To find out which biaxial strain in the (010) plane brought the in-plane stress of GaAl3N4 (Pm) to 4.502 GPa (within 0.800 GPa), I did a series of calculations in the unnamed code with r2SCAN. Only the settings -2, -1, +1 and +2 % were available for runs, so I could not check anything in between.

My first run was at -2 %. It gave -8.491 GPa. Since more stretching needs more tensile stress and the current value was too low, the next run went to +1 %. That run gave 4.242 GPa. Since that was close enough to 4.502 GPa, no further runs were needed.